Among 17 crystals of space group Pmm2, one with a bulk modulus of 292.10 GPa within 10.00 GPa is the goal. We compute the bulk modulus candidate by candidate with PBEsol in the unnamed code.

Earlier calculations give the mean nearest-neighbour distance of each candidate, as the table below lists.

```
candidate  mean nearest-neighbour distance (Å)
HfTi2MoN4                                2.130
ZnHg3Te3S                                2.594
HfTi2VN4                                 2.106
Al5InP6                                  2.378
AlGaPN                                   2.063
Al5InAs6                                 2.467
Al3BAsP3                                 2.264
Al2CuAg                                  2.644
Al5InSb6                                 2.675
ZrNb3N4                                  2.194
TiNb3N4                                  2.164
Ta2SiC                                   2.342
Al2B4AsP5                                2.064
NbV5CoRh                                 2.402
WMoSiGe                                  2.522
NbWSiC                                   2.299
TaWMo2P4                                 2.450
```

Earlier results indicate that, within crystals of space group Pmm2, the bulk modulus is mostly lower where the mean nearest-neighbour distance is larger. This trend guides the selection. First in line is ZnHg3Te3S, with a calculated bulk modulus of 47.56 GPa. The result falls short of the target. We turn to a crystal with a smaller mean nearest-neighbour distance, HfTi2VN4 with 2.106 Å, and obtain 295.64 GPa. With this result, the search has found the crystal it looks for.